There are 14 crystals that contain oxygen to choose from. The target is a volume per atom of 8.9 Å³, with a tolerance of 0.5 Å³. The candidates are calculated one after another with PBE+D3(BJ) in SIESTA.

The following table gives the mean atomic mass of each candidate, which is already known.

\begin{tabular}{lr}
\hline
candidate & mean atomic mass (u) \\
\hline
ZnO (rock salt) & 41 \\
Mg3P2O8 (P2\_1/c) & 20 \\
Bi2IClO2 (Pmn2\_1) & 102 \\
AlInCu2O4 (P-3m1) & 42 \\
MgZnCdO3 (Cmc2\_1) & 42 \\
CsAsO2 (Pbcm) & 60 \\
MgSnO2 (Imma) & 44 \\
MgZnAl3GaO8 (R3m) & 26 \\
KCaCO3F (P-6m2) & 23 \\
MgZnO2 (Pmn2\_1) & 30 \\
Al2GaInO6 (Cm) & 33 \\
BaBiBrO2 (I4mm) & 92 \\
CO2 (Ima2) & 15 \\
Cs3CuO (P6\_3/mmc) & 96 \\
\hline
\end{tabular}

We use a trend to guide the search. For crystals that contain oxygen, earlier results link a higher mean atomic mass to a larger volume per atom in most cases. The first crystal to be calculated is MgZnO2. It gives 12.7 Å³. The last result is above the target. So I looked for a lower mean atomic mass. CO2 has a mean atomic mass of 15 u and gives 9.2 Å³. The target of 8.9 Å³ is met within the tolerance. The search over crystals took two runs.